**Sr2TiSnO6 (Fm-3m): pressure required for a specified volume per atom**

Calculations with PBE in Quantum ESPRESSO are used to find the pressure at which Sr2TiSnO6 (Fm-3m) has a volume per atom of 12.671 Å³, within 0.020 Å³. Only the settings 0, 1.5, 3, 4.5 and 6 GPa are supported for runs.

Starting at 1.5 GPa, the run returns 12.904 Å³.

It is known that pressure lowers the volume per atom. As the value so far is too high, 4.5 GPa is the appropriate next setting. It yields 12.679 Å³. The target of 12.671 Å³ is met within the tolerance after two runs.